Screening sheets that contain molybdenum for a given minimum direct gap

Which of 10 sheets that contain molybdenum has a minimum direct gap of 1.467 eV, within 0.020 eV? I calculate the minimum direct gap one candidate at a time with PBE+D3(BJ) in GPAW 26.7.0.

Earlier calculations give the mean nearest-neighbour distance of each candidate:

\begin{tabular}{lrr}
\hline
candidate & form & mean nearest-neighbour distance (Å) \\
\hline
W2Mo2TeSe7 & 2 layers & 2.5442 \\
MoTe2 & turned 180°, Te over Mo & 2.7120 \\
Mo2TeSe3 & 2 layers & 2.5581 \\
MoSe2 & parallel, Se over Mo & 2.5274 \\
WMoS4 & 3 layers & 2.4030 \\
WMoTe4 & single layer & 2.7347 \\
WMoSe3S & single layer & 2.4698 \\
WMo3Se7S & 2 layers & 2.4956 \\
WMoTe2Se2 & 2 layers & 2.6112 \\
Mo2TeSeS2 & single layer & 2.4793 \\
\hline
\end{tabular}

Within sheets that contain molybdenum, earlier results link a larger mean nearest-neighbour distance to a smaller minimum direct gap in most cases. I let this steer the search.

1. I start with Mo2TeSe3, which gives 0.982 eV.
2. Too low. I pick WMoS4, with a smaller mean nearest-neighbour distance of 2.4030 Å, and get 1.567 eV.
3. Too high. I pick WMoSe3S, with a larger mean nearest-neighbour distance of 2.4698 Å, and get 1.523 eV.
4. A straight line through the last two results puts the target at a mean nearest-neighbour distance of about 2.5548 Å. Of those left, W2Mo2TeSe7 comes nearest (2.5442 Å), and it gives 1.260 eV.
5. A linear estimate places the target at about 2.4856 Å in mean nearest-neighbour distance. Among the remaining crystals, Mo2TeSeS2 (2.4793 Å) is nearest. Its result is 1.482 eV.

This crystal fits the requirement. Search complete.